The aim is to locate the biaxial strain in the (111) plane for which CdS (zinc blende) has a density of 4.737 g/cm³, accurate to 0.008 g/cm³, and VASP 6.6.1 calculations at the PBEsol level serve this purpose. Only the settings -1, 0, +1 and +2 % are accessible to the calculations, which restricts the comparison to these points.

Starting at 0 %, one obtains 4.836 g/cm³.

The result so far was too high, and since stretching a crystal usually lowers its density, the next run used +2 %, which gave 4.734 g/cm³.

This value is within the tolerance of the target, so no further runs were needed, and the search was complete after two runs.